To find which of 12 crystals that contain silver came to an effective hole mass of 0.41 mₑ, within 0.05 mₑ, candidates were calculated singly in GPAW 26.7.0 with PBEsol.

The following table lists the minimum direct gap of every candidate, as obtained in earlier calculations.

```
candidate   structure  minimum direct gap (eV)
NaSc2AgO4        C2/m                    2.827
AlCd2AgTe4      I-42m                    0.873
CuAgBi2O4       P-6m2                    1.271
LiAgS            Cmcm                    2.051
AlAgSeS            Cc                    1.402
ScAgO2           R-3m                    2.655
KAgI2           P-3m1                    2.277
KSc2AgTe4        P2/m                    0.360
AgBi2S3Br      P2_1/m                    1.225
MgAg2GeSe4        I-4                    0.403
Zn2GaAgS4      Pmn2_1                    1.515
AlAgSe2         I-42d                    1.064
```

In earlier results for crystals that contain silver, those with a larger minimum direct gap tended to have a larger effective hole mass. Candidates were chosen with this in mind. First, KSc2AgTe4 was taken, giving an effective hole mass of 0.24 mₑ. The result was too low, so a crystal with a larger minimum direct gap was taken next: MgAg2GeSe4, whose minimum direct gap is 0.403 eV. It gave 0.18 mₑ. Contrary to the rule of thumb, MgAg2GeSe4 gave a value further from the target. The minimum direct gap alone did not decide the outcome. A candidate with a larger minimum direct gap was needed because the result was too low. AlAgSe2, with 1.064 eV, gave 0.33 mₑ. From the last two results, a straight line gave a minimum direct gap of about 1.417 eV for the target. AlAgSeS, at 1.402 eV, was the nearest remaining crystal and gave 0.44 mₑ. The crystal therefore met the requirement, and the search stopped here.